Matching a target density within crystals of space group R3m that contain sulfur

Using PBEsol in the unnamed plane-wave code, candidates among 9 crystals of space group R3m that contain sulfur are calculated one by one until one has a density within 0.100 g/cm³ of 5.007 g/cm³.

The table gives the known mean atomic mass of the candidates:

```
candidate     mean atomic mass (u)
Ag4Bi4Se7S                   115.8
Mg4CdSe2S3                    46.4
NaAg3Sb4Se7S                  88.7
Zn3CdSe2S2                    66.3
CdHg4S5                      107.5
AgGePS                        60.9
MgGaInS4                      48.2
Cd5Se4S                       91.0
Zn2CdHgS4                     71.5
```

Since earlier results for crystals of space group R3m that contain sulfur mostly pair a higher mean atomic mass with a higher density, this trend directs the search.

For AgGePS, the first candidate, the calculation gives 4.800 g/cm³. That is too low, so a crystal with a higher mean atomic mass comes next: Zn3CdSe2S2, with a mean atomic mass of 66.3 u. It gives 4.985 g/cm³. Here the crystal meets the target of 5.007 g/cm³, and no further candidates need checking.